## Screening crystals that contain tin by density

Among 11 crystals that contain tin, the aim was to find one whose density is 5.6 g/cm³, give or take 0.1 g/cm³. Each candidate was calculated in turn with SevenNet-0, using SevenNet 0.13.0. The mean atomic mass of each candidate, which was already available, is shown in the table that follows.

```
candidate           mean atomic mass (u)
TiSiSn2O8 (Cmm2)                      37
La5Sn3 (P6_3/mcm)                    131
Si11Sn (C222)                         36
Ge3Sn3N8 (R3)                         49
Ba2NbSnO6 (Fm-3m)                     58
Sr2TiSnO6 (I4/m)                      44
CdSnSe2 (P4/mmm)                      97
NbInSn2O6 (P4/mmm)                    54
CuAg2Sn (Pm)                          99
Cu3Sn (Pmmn)                          77
HfGe2SnO8 (Cmmm)                      48
```

For crystals that contain tin, previous results suggest that where the mean atomic mass is higher, the density is mostly higher too. I let that guide the search.

NbInSn2O6 was calculated first and gave a density of 6.3 g/cm³. Since the result is above the target, I picked TiSiSn2O8, whose mean atomic mass is lower, at 37 u. It came out at 5.6 g/cm³. This crystal fits the target, so no further candidates needed checking.